# Share of Ti replaced by Ge as a means of setting the lattice parameter a of TiO2 (P6_222)

This study identifies, by calculation, the share of Ti replaced by Ge required for the lattice parameter a of TiO2 (P6_222) to equal 5.60 Å within 0.02 Å. All runs use vdW-DF-cx as implemented in SIESTA. The search is restricted to the discrete settings 0, 33.3, 66.7 and 100 %.

The first calculation, at 100 %, gives 5.32 Å. Because the first run, performed at the limiting setting, fell short of the target, the search is confined to one side, and 66.7 % is evaluated next, yielding 5.55 Å. The last step went the right way but stopped short of the target, so 33.3 % is tried next, returning 5.60 Å. As this matches 5.60 Å within the tolerance, the procedure is complete after three runs.